Determination of the strain along [001] under uniaxial stress at which Bi2SO2 (Pnnm) reaches a specified mean nearest-neighbour distance

The aim is to determine the strain along [001] under uniaxial stress for which Bi2SO2 (Pnnm) attains a mean nearest-neighbour distance of 2.392 Å, within a tolerance of 0.001 Å. The calculations are carried out in UPET with PET-MAD-S 1.6. Calculations are available only at the following settings: -0.5, 0, +0.5 and +1 %.

A first calculation at +0.5 % returns 2.388 Å. This is below the target. Since a single run does not show which direction to take, a second run is made at +1 %. It gives 2.385 Å. A straight line through the last two runs reaches the target at about -0.17 %. The nearest available setting is 0 %, which gives 2.393 Å. This is close enough to the target of 2.392 Å to satisfy the tolerance. The search therefore ends, having required three runs.